To find the share of Ti replaced by V at which TiN (rock salt) has a density of states near the Fermi level of 0.70 states/eV per atom (within 0.02 states/eV per atom), I did a series of LDA runs with Quantum ESPRESSO. The set-up only allows runs at 0, 25, 50, 75 and 100 %, so I can't check any intermediate values.

A first calculation at 25 % came out at 0.53 states/eV per atom. This falls short of the target. With only one point it is unclear in which direction to move, so the next run was at 50 %, which gave 0.62 states/eV per atom.

Going by a straight line through the two most recent runs, the target should lie near 72 %. I used the nearest available setting, 75 %, which gave 0.71 states/eV per atom. That falls within the tolerance, so no further runs were needed.